Screening of crystals that contain arsenic for a target maximum zone-centre phonon frequency without LO shift

The 11 candidates are crystals that contain arsenic, and the aim is a maximum zone-centre phonon frequency without LO shift of 328 cm⁻¹ within 10 cm⁻¹. Calculations use r2SCAN+rVV10 in the unnamed plane-wave code, one candidate per run.

Values of bulk modulus from earlier calculations are given for each candidate in the table below.

\begin{tabular}{lrr}
\hline
candidate & structure & bulk modulus (GPa) \\
\hline
Al4As3P & Amm2 & 81 \\
AlGaSbAs & R3m & 65 \\
PbAs2Te2Se2 & R-3m & 37 \\
Al3As2P & P3m1 & 82 \\
Cd2AsI & P3m1 & 29 \\
In3As2P & Imm2 & 64 \\
Bi5AsTe3Se3 & P3m1 & 36 \\
RbPb2AsBr2 & P-6m2 & 32 \\
TiAsCl & P3m1 & 32 \\
Ca4As2O & I4/mmm & 64 \\
Al3As2P & Imm2 & 82 \\
\hline
\end{tabular}

Earlier results for crystals that contain arsenic show that those with a higher bulk modulus mostly have a higher maximum zone-centre phonon frequency without LO shift. This was used to guide the choice.

Al3As2P (Imm2) is calculated first. Its maximum zone-centre phonon frequency without LO shift comes out as 425 cm⁻¹. Too high. Next comes In3As2P, whose bulk modulus is lower (64 GPa). Result: 315 cm⁻¹. Linear estimate: a bulk modulus of about 66 GPa. Nearest remaining candidate: AlGaSbAs, at 65 GPa. Result: 328 cm⁻¹. With this, a crystal matching the target of 328 cm⁻¹ is identified. The search ends here.